For PdWSi (Pnma), the thickness of a film with (001) faces is sought at which the work function comes to 4.593 eV within 0.003 eV. The runs use PBE in Quantum ESPRESSO 7.5. Calculations are available only at the following settings: 3.7, 7.5, 11.2 and 14.9 Å.

Starting at 14.9 Å, the value comes out as 4.634 eV. A value that is too high at an extreme setting leaves one direction open. The search moves to 7.5 Å, which gives 4.592 eV. The target of 4.593 eV is thus met within the tolerance, and the search stops here.